This search varies the strain along [100] under uniaxial stress for Al3Co (P4/mmm). The target is a volume per atom of 14.17 Å³, give or take 0.01 Å³. The calculations use PBE in GPAW 26.7.0. The runs are limited to -1.2, 0, +1.2 and +2.4 %.

The search begins with a run at 0 %, which gives 14.24 Å³.

The current value is too high. The next setting follows from physics, because stretching a crystal usually gives it more volume. We choose -1.2 %. It yields 14.16 Å³. This result meets the target. The search stops after two runs.